The aim here is to find, among 12 crystals that contain yttrium, one with a bulk modulus of 167.3 GPa to within 5.0 GPa. Each candidate is calculated in turn using rev-vdW-DF2 in CP2K 2026.2. The mean nearest-neighbour distance of every candidate is already known from earlier calculations. The table below collects these values.

```
candidate             mean nearest-neighbour distance (Å)
YCd3 (Fm-3m)                                         3.10
YP (rock salt)                                       2.83
YSb (rock salt)                                      3.10
YAl2InN4 (P-42m)                                     2.01
CaYSbS (P4/mmm)                                      2.98
YN (rock salt)                                       2.45
YSc2N3 (Immm)                                        2.27
YB2 (P6/mmm)                                         2.17
YAlN2 (R-3m)                                         2.22
YAuSn (half-Heusler)                                 2.91
CaYAsS (P4/mmm)                                      2.88
YPd3 (Cu3Au type)                                    2.90
```

For crystals that contain yttrium, a larger mean nearest-neighbour distance has mostly gone along with a lower bulk modulus in earlier results. That trend guides which candidate to try. Our first calculation, for YPd3, yields 137.0 GPa. The last result is too low, which points to a crystal with a smaller mean nearest-neighbour distance. For YP, with 2.83 Å, we get 89.7 GPa. The outcome for YP runs against the rule of thumb, so the mean nearest-neighbour distance cannot be all that matters. We proceed with the remaining candidates. Since the result is below the target, the next candidate should have a smaller mean nearest-neighbour distance. We pick YAlN2 (2.22 Å), which gives 185.9 GPa. A straight line through the last two results puts the target at a mean nearest-neighbour distance of about 2.34 Å. Of the remaining candidates, YSc2N3 (2.27 Å) comes closest, and it gives 189.1 GPa. Contrary to expectation, YSc2N3 takes us further from the target. The mean nearest-neighbour distance is evidently not the whole story, and the search continues. Since the result is above the target, the next candidate should have a larger mean nearest-neighbour distance. We pick YN (2.45 Å), which gives 166.6 GPa. That makes it the crystal the search was after, and it ends after five runs.